Task: find the biaxial strain in the (0001) plane at which the volume per atom of GaBAsP (P3m1) reaches 16.566 Å³, within 0.040 Å³. Calculations use PBEsol in VASP. The calculations cover -2.4, -1.6, -0.8 and 0 %. No other settings are available.

We begin at 0 % and get 16.651 Å³. Current result: too high. From physics, stretching a crystal usually gives it more volume. So the search moves to -0.8 %. Result: 16.436 Å³. The target 16.566 Å³ sits between the results for -0.8 % and 0 %. These settings are neighbours, and no setting lies between them. Neither result is within the tolerance. Best result: 16.651 Å³, from 0 %. Estimated crossing point on a straight line: about -0.32 %.